For Al6NiCu2Ru3 (Cmmm), the strain along [010] under uniaxial stress required for a mean nearest-neighbour distance of 2.510 Å within 0.002 Å is located by successive r2SCAN runs in VASP. Calculations are available only at the following settings: -3.6, -2.4, -1.2 and 0 %.

The search starts at 0 %, giving 2.540 Å. The result so far is too high. Given that stretching a crystal usually moves its atoms apart, -1.2 % is chosen next and yields 2.526 Å. A linear fit to the two most recent results places the target near -2.6 %. At -2.4 %, the nearest setting available, the result is 2.510 Å. As this is within tolerance of the target value, no further runs are needed.

The complete run sequence, in order of execution, is given below.

```
strain (%)  mean nearest-neighbour distance (Å)
0                                         2.540
-1.2                                      2.526
-2.4                                      2.510
```